We look among 13 films that contain selenium for one with an electron affinity of 3.90 eV, within 0.07 eV. The candidates are calculated one after the other with SCAN, using VASP 6.6.1. All structures had first been relaxed with r2SCAN, and the calculations were then done on them. Each candidate's band gap, known from earlier work of this kind, is given in the table that follows.

```
candidate          crystal structure    film  band gap (eV)
ZrSeS(110)                      Imma  10.7 Å          0.866
Ag4TeSe(010)                      Pc   4.3 Å          1.537
Al2Se3(010)                       Cc  10.0 Å          2.253
ZrSiSe(100)                   P4/nmm   7.2 Å          0.211
PbSe(001)                  rock salt   9.3 Å          0.975
ZnHgTeSe(11-20)                 P3m1  10.8 Å          0.986
MgSe(001)                  rock salt   5.4 Å          3.029
Cd2TeSe(11-20)                  P3m1   8.9 Å          1.809
InAgSe2(110)                   I-42d   6.4 Å          1.684
Ag3PSe4(100)                  Pmn2_1  15.7 Å          1.194
LiInSe2(010)                  Pna2_1  12.6 Å          2.244
BaSe(110)                  rock salt   6.9 Å          1.423
Cd2HgTe2Se(11-20)               P3m1   9.0 Å          1.182
```

The choice is guided by earlier results for films that contain selenium, in which those with a larger band gap mostly have a smaller electron affinity.

First, ZrSiSe(100) is calculated, giving 4.65 eV. The result is above the target. We therefore move to a larger band gap and take ZrSeS(110) (0.866 eV), which gives 5.16 eV. The result for ZrSeS(110) runs against the expected tendency and moves away from the target. Other things besides band gap must play a part, so the search continues. As the result lies above the target, the next choice is LiInSe2(010), with a larger band gap of 2.244 eV. It gives 4.06 eV. The last two results, taken on a straight line, point to a band gap of about 2.444 eV. We therefore take Al2Se3(010), whose band gap of 2.253 eV is nearest, and obtain 3.95 eV. This crystal meets the requirement, and the search is complete.